The question is at which strain along a shortest lattice vector under uniaxial stress the film height of InSnBiTe4 (single layer) reaches 10.79 Å, within 0.01 Å. I approached it with PBEsol calculations in VASP. Please keep in mind that only 0, +1, +2 and +3 % can be computed. Intermediate settings are not accessible.

At 0 %, the calculation gives 10.84 Å.

Since the starting point was an extreme setting and the result was too high, the search can only move in one direction. The next candidate is +2 %, and it yields 10.79 Å. With the result inside the tolerance, the search stops at this point.